## Biaxial strain in the (11-20) plane as a control parameter for the maximum zone-centre phonon frequency without LO shift of MgB2 (P6/mmm)

For MgB2 (P6/mmm), the biaxial strain in the (11-20) plane is varied until the maximum zone-centre phonon frequency without LO shift comes within 1.00 cm⁻¹ of 724.32 cm⁻¹, with each setting calculated in the unnamed code at the r2SCAN level. The available settings are limited to -2.4, -1.6, -0.8 and 0 %, and no runs are possible at other values.

The search is started at 0 %, where 710.06 cm⁻¹ is found. Because the first run was placed at the end of the available range and its value was too low, the search is restricted to the settings on one side. The next run uses -1.6 %, and 724.71 cm⁻¹ is obtained. The search therefore ends, the target of 724.32 cm⁻¹ having been reached within the tolerance after two runs. Interpolating between the calculated points, the setting for exactly 724.32 cm⁻¹ is estimated to be about -1.557 %.